For Ti2PBr (P-6m2), the question is which biaxial strain in the (0001) plane brings the volume per atom to 17.59 Å³, within 0.04 Å³. This is answered by calculations with PBE in VASP 6.6.1. Runs are limited to -1, 0, +1 and +2 %, and no intermediate settings are available.

A first calculation is made at -1 % and gives 16.85 Å³.

Physically, stretching a crystal usually gives it more volume. As the value so far is too low, the next run was made with +1 %, which yields 17.35 Å³.

The last two results define a straight line that meets the target at about +2.0 %. At +2 %, the nearest setting available, the value is 17.60 Å³.

This agrees with the target of 17.59 Å³ within the tolerance, and the search ends after three runs.

All runs mentioned in this section appear in the table that follows, arranged in the order of their execution.

\begin{tabular}{lr}
\hline
strain (\%) & volume per atom (Å³) \\
\hline
-1 & 16.85 \\
1 & 17.35 \\
2 & 17.60 \\
\hline
\end{tabular}